**Setting the lattice parameter c of Pb4SeS3 (Pmmm) by share of S replaced by Te**

Calculations with PBEsol in CP2K 2026.2 were run to find the share of S replaced by Te that brings the lattice parameter c of Pb4SeS3 (Pmmm) to 9.111 Å, within 0.030 Å. Only the following settings are available for the runs: 0, 33.3, 66.7 and 100 %.

The first run, at 66.7 %, gives 8.961 Å.

Since the value is too low and the direction is not yet known, a second run follows at 100 %, giving 9.117 Å. The target of 9.111 Å is met within the tolerance, and no further runs are needed.